A target band gap among crystals of space group P-4m2

Task: find, among 9 crystals of space group P-4m2, a crystal whose band gap is 0.88 eV (tolerance 0.10 eV). Method: TASK, program: VASP, one candidate per run. The structures used here are those relaxed with r2SCAN. The candidates, with their known mean atomic mass:

| candidate | mean atomic mass (u) |
|---|---|
| Al3CuP2Se2 | 45.55 |
| Ga2BiAs | 105.84 |
| GaInP2 | 61.62 |
| In2BiAs | 128.39 |
| CdSnSb2 | 118.66 |
| AlGa2InAs4 | 72.62 |
| In2BiSb | 140.09 |
| ScGa5N6 | 39.80 |
| ScAl5N6 | 21.99 |

The choice is guided by earlier results for crystals of space group P-4m2: in these, a higher mean atomic mass mostly comes with a smaller band gap.

The search begins with In2BiAs, which gives 0.00 eV. Since the value is below the target, we move to a lower mean atomic mass and take Ga2BiAs, whose mean atomic mass is 105.84 u. The result is 0.00 eV. To raise the result, AlGa2InAs4 is taken next, with a lower mean atomic mass of 72.62 u. It gives 1.45 eV. The search ends without a match. From the results so far and the rule that guided the search, the wanted crystal should have a mean atomic mass between 72.62 u and 105.84 u, but none of the untried candidates falls in that interval. The closest result was that of AlGa2InAs4, at 1.45 eV.